Calculations with PBEsol in the unnamed plane-wave code were used to find the pressure at which CaZn2Sb2 (P-3m1) attains a lattice parameter a of 4.401 Å, within 0.002 Å. Results can be obtained at 0, 0.5, 1 and 1.5 GPa, and at no other settings.

The calculation at 0 GPa, the first of the series, gave 4.413 Å. The result up to this point was too high. This, together with the fact that pressure usually shortens the lattice parameters, led to 0.5 GPa being calculated next, and 4.400 Å was obtained. With this, the target was reached to within the tolerance after two runs in total. Between the runs, exactly 4.401 Å is reached by interpolation at about 0.462 GPa.